This search examines 13 crystals that contain indium for a transverse speed of sound of 1.6 km/s, with a tolerance of 0.1 km/s. Each candidate is calculated individually with PBE, using VASP 6.6.1. The candidates are listed below together with their mean atomic mass, which is known beforehand.

| candidate | structure | mean atomic mass (u) |
|---|---|---|
| AlIn2As3 | I-4m2 | 80.23 |
| ScGa2InO6 | P-3m1 | 39.52 |
| GaInSbAs | R3m | 95.31 |
| In2BAs3 | P3m1 | 77.54 |
| Ga3InN4 | P3m1 | 47.50 |
| ScInN2 | P-4m2 | 46.95 |
| ScInN2 | P-3m1 | 46.95 |
| LiIn2Rh | Heusler | 84.87 |
| AlGa2InO6 | R3 | 37.72 |
| ScInSi2O7 | C2 | 29.81 |
| InTlTe2 | I4/mcm | 143.60 |
| Sc4InN5 | I4/m | 36.47 |
| AlInCu2O4 | P2/m | 41.61 |

Since earlier results for crystals that contain indium show a lower transverse speed of sound mostly where the mean atomic mass is higher, the candidates are chosen with this in view.

The first candidate is AlGa2InO6, with a calculated transverse speed of sound of 3.8 km/s.

Since the result is too high, the search moves to a higher mean atomic mass. The candidate GaInSbAs, whose mean atomic mass is 95.31 u, gives 2.2 km/s.

This is too high, so a crystal with a higher mean atomic mass is taken next. The choice is InTlTe2, with a mean atomic mass of 143.60 u, and it gives 1.2 km/s.

No untried candidate has a mean atomic mass between 95.31 u and 143.60 u, which is the range indicated by the results so far and by the rule guiding the search. The search is therefore closed after three runs. The closest result was 1.2 km/s, for InTlTe2.